The question is at what isotropic strain the pressure of SiO2 (rutile) equals 19 GPa, give or take 1 GPa. Each run is an LDA calculation in the unnamed plane-wave code. Calculations can be done at -3, -2.4, -1.8, -1.2 and -0.6 % and at no other setting.

The first run, at -0.6 %, gives 6 GPa.

So far the result is too low. We know that compressing the lattice raises the pressure. That points to -1.2 %, which gives 12 GPa.

The linear estimate from the last two runs is about -1.90 %. The closest available setting is -1.8 %, and it gives 20 GPa.

That matches 19 GPa within the tolerance, so no more runs are needed.